Calculations with PBE in VASP determine the mean nearest-neighbour distance of 12 crystals that contain strontium, one at a time, until one comes to 2.14 Å, within 0.03 Å.

For each candidate, the mean atomic mass is known in advance:

```
candidate    structure  mean atomic mass (u)
SrCaScRuO6          R3                    37
Sr2ScRuO6          R-3                    42
BaSrIn4As4       P-3m1                    98
SrAl2SnO6       P4/mmm                    36
SrTi2PbO6         Cmcm                    49
Sr2Zr2TeSe5       Amm2                    88
SrMgZnN2          P2/c                    41
SrNi2As2        I4/mmm                    71
SrHfAl2O6        P-3m1                    42
SrSnSe2           R-3m                    91
BaSrZrSnO6         I-4                    53
BaSr2Ru3O9        Cmmm                    51
```

Among crystals that contain strontium, a higher mean atomic mass has mostly gone with a larger mean nearest-neighbour distance in earlier results. The search uses this to pick the next candidate. For SrNi2As2, the first candidate, the mean nearest-neighbour distance comes out as 2.56 Å. The result exceeds the target. SrTi2PbO6, whose mean atomic mass is lower at 49 u, follows and gives 2.12 Å. This is the crystal that was looked for, and the search ends.